Out of 12 crystals of four elements, I want one whose effective electron mass comes to 0.39 mₑ within 0.02 mₑ. The calculations use vdW-DF-C09 in SIESTA 5.4.2, and I do them for one candidate at a time. The table below lists the minimum direct gap of each candidate from earlier calculations.

```
candidate   structure  minimum direct gap (eV)
Al3B3P2N4          Cm                     1.60
Sr2HfTiO6        C2/m                     2.73
Hf2SiGeO8        C2/m                     1.37
LiSbSO            R3m                     2.00
Ge2Sb2Te4S        R3m                     0.52
NaTi2BiO6      P4/mmm                     2.33
Ba2SrSn3O9       Cmmm                     0.65
MgSc2SiO6       P-6m2                     1.95
CaZn2CdO4        Amm2                     0.86
Ga6SbAsP4        C222                     0.71
Al4Te2SeS        P3m1                     1.13
Sr2TiSnO6      P4/mmm                     2.36
```

I picked the candidate using earlier results for crystals of four elements, where the effective electron mass is mostly larger when the minimum direct gap is larger.

1. I began with Ba2SrSn3O9. Its effective electron mass comes out as 0.12 mₑ.
2. Since the result is below the target, I picked a crystal with a larger minimum direct gap: Hf2SiGeO8, at 1.37 eV. It gives 0.38 mₑ.

The result meets the target value 0.39 mₑ, so this is the crystal I was looking for.